For Pb4TeSe2S (single layer), the share of Pb replaced by Ge giving a lattice parameter a of 4.245 Å (within 0.040 Å) is determined by a series of PBE runs in GPAW. Calculations are available for 0, 25, 50, 75 and 100 % only.

A first run at 0 % gives 4.421 Å. A value that is too high was obtained in the first run, which used the extreme setting. Only one side is therefore left, and 50 % is run next, giving 4.144 Å. Linear estimation from the last two results gives about 32 %. At 25 %, the nearest setting available, 4.326 Å is obtained. The target of 4.245 Å falls between the results for 25 % and 50 %, which are adjacent settings, yet neither result is within the tolerance. 25 % comes closest, at 4.326 Å. A straight line between the two results gives about 36 %.